Finding the strain along [100] under uniaxial stress at which Sn4Se5S3 (Cm) reaches a given mean nearest-neighbour distance

Our task is to locate the strain along [100] under uniaxial stress that brings the mean nearest-neighbour distance of Sn4Se5S3 (Cm) to 2.6706 Å, within 0.0002 Å, by means of PBE calculations in the unnamed code. Calculations are available only at the following settings: -1, -0.5, 0, +0.5 and +1 %.

At −1 %, the initial run gives 2.6624 Å. We know from physics that stretching a crystal usually moves its atoms apart. With the present value too low, the appropriate next setting is −0.5 %, and the calculation there gives 2.6658 Å. A linear estimate from the last two results places the target near +0.21 %. We therefore run at 0 %, the nearest setting available, and obtain 2.6681 Å. From a linear estimate based on the last two runs, the target should be reached at about +0.54 %. The run at +0.5 %, the nearest possible setting, gives 2.6700 Å. We have moved the right way but have not yet gone far enough. A run at +1 % gives 2.6706 Å. This lies within the tolerance of the target, and the search ends here after five runs.